For Cu6Sn5 (C2/c), we search for the biaxial strain in the (001) plane that gives a mean nearest-neighbour distance of 2.6070 Å, within 0.0010 Å, using PET-MAD-S 1.6 as implemented in UPET. We compute this quantity only at -1, 0, +1 and +2 %.

A first calculation at +1 % gives 2.6003 Å.

With the current value too low, we turn to +2 %, because stretching a crystal usually moves its atoms apart. This run yields 2.6077 Å. This result lies within the tolerance, and the search ends.